### Screening point defects in crystals that contain selenium for a target change in volume per atom

Which of 11 point defects in crystals that contain selenium has a change in volume per atom of 3.5 %, within 0.2 %? We calculate the change in volume per atom one candidate at a time with r2SCAN+rVV10 in VASP 6.6.1.

Earlier calculations provide the distance to the site's neighbours for every candidate, as summarised below.

```
candidate  crystal structure                      defect  mean distance to neighbours (Å)
PtSe2              CdI2 type                    16.7% Mg                            2.656
Mo2TeSeS2               P3m1   N-doped, cell of 36 atoms                            1.991
PtSn2Se5S                 Cm                      20% As                            2.637
WMoSe2S2               P-6m2  Sb-doped, cell of 24 atoms                            2.734
NbMo3Se8                Pmm2  Te-doped, cell of 24 atoms                            2.711
NbWSe4                 P-3m1  Ta-doped, cell of 36 atoms                            2.585
Nb2WMoSe8               Pmm2  Cl-doped, cell of 24 atoms                            2.576
HfSe2              CdI2 type                      25% Te                            2.759
GeSnSe2               Pmn2_1                    12.5% Al                            2.486
NbW3Se8                 Pmm2                     6.25% P                            2.408
NbMoTeSe3               P3m1  Sc-doped, cell of 24 atoms                            2.748
```

Among point defects in crystals that contain selenium, a larger distance to the site's neighbours has mostly gone with a larger change in volume per atom in earlier results, which helped direct the search. The first calculation, for PtSn2Se5S with 20% As, yields -6.6 %. With the result too low, the search moves to HfSe2 with 25% Te, whose distance to the site's neighbours of 2.759 Å is larger, and obtains 3.4 %. Its value matches the target of 3.5 % within the tolerance, so this crystal is the one the search was looking for.